We want the volume per atom of SiGe2Sn (Imm2) to come to 21.8 Å³, give or take 0.6 Å³, and we look for the share of Ge replaced by C that does this. Each run is a PBE calculation in GPAW. Keep in mind that runs are possible only at 0, 25, 50, 75 and 100 %.

At 75 %, the starting point, the result is 16.2 Å³. The result falls short of the target. To see which way to go, we make a second run at 50 %, giving 18.4 Å³. A straight line through the last two runs reaches the target at about 11 %. The nearest setting available is 0 %, and it gives 25.8 Å³. From the last two runs, a straight line suggests 27 %. We take the nearest available setting, 25 %, and obtain 22.1 Å³. This is close enough to 21.8 Å³, so the search is complete after four runs.

Here are the runs from this section once more, in the order in which they were done.

| share replaced (%) | volume per atom (Å³) |
|---|---|
| 75 | 16.2 |
| 50 | 18.4 |
| 0 | 25.8 |
| 25 | 22.1 |